Calculations with PET-OMat-S in UPET determine at which biaxial strain in the (11-20) plane the density of ZrB2 (P6/mmm) reaches 6.27 g/cm³, to within 0.02 g/cm³. The accessible settings are limited to -2.4, -1.6, -0.8 and 0 %.

Run one, at -0.8 %: 6.15 g/cm³. The value so far is too low. Since stretching a crystal usually lowers its density, the next run uses -1.6 %, which gives 6.23 g/cm³.

The step helped but did not reach the target. A run further on, at -2.4 %, yields 6.32 g/cm³. The settings -2.4 % and -1.6 % are neighbours, and the target of 6.27 g/cm³ falls between their results. Neither is within tolerance. The best available is -1.6 %, with 6.23 g/cm³. Interpolation between the two suggests about -1.96 %.